For Si5GeC6 (P3m1), the aim is to find the strain along [11-20] under uniaxial stress at which the density becomes 3.65 g/cm³, within 0.01 g/cm³. This was done with PBEsol, using Quantum ESPRESSO. I should say that runs are possible at -3, -1.5, 0, +1.5 and +3 % and at nothing in between.

The first setting tried was -1.5 %, and it gave 3.77 g/cm³. The value so far is too high. Since stretching a crystal usually lowers its density, the next setting belongs on the side that corrects this, so I tried 0 %, which gives 3.73 g/cm³. Going by a straight line through the last two points, the target should be reached near +3.0 %. The nearest available setting, +3 %, gave 3.65 g/cm³. That meets the target within the tolerance, so there was no need to go further. In all, the search used three runs.